## Screening of crystals that contain iodine for a given shear modulus

Among 10 crystals that contain iodine, we searched for one with a shear modulus of 3.9 GPa to within 0.3 GPa. Each candidate was calculated in turn with PET-OMat-S as implemented in UPET. Earlier calculations provide the mean nearest-neighbour distance for every candidate. These values are given in the following table.

```
candidate,mean nearest-neighbour distance (Å)
Rb2InAuI6 (P4/mmm),3.1675
LiCuHgI4 (P222),2.6902
KScI2N2 (P4/mbm),2.3473
Ca4IBr7 (Cm),2.9312
Ba2SbI (P3m1),3.4759
KGeI3 (cubic perovskite),3.2247
CsPbI3 (cubic perovskite),3.4625
K3BaSe2I (P4/mmm),3.3790
Ti2PI (P-6m2),2.6004
CsRbSnI6 (F-43m),3.2036
```

In earlier results for crystals that contain iodine, crystals whose mean nearest-neighbour distance is larger mostly have a lower shear modulus. We rely on this trend when selecting candidates.

For the first candidate, CsPbI3, the shear modulus came out as 6.5 GPa. The value was too high. The next candidate, Ba2SbI, has a larger mean nearest-neighbour distance of 3.4759 Å, and it gave 3.7 GPa. It is therefore the crystal that was looked for. The search required two runs.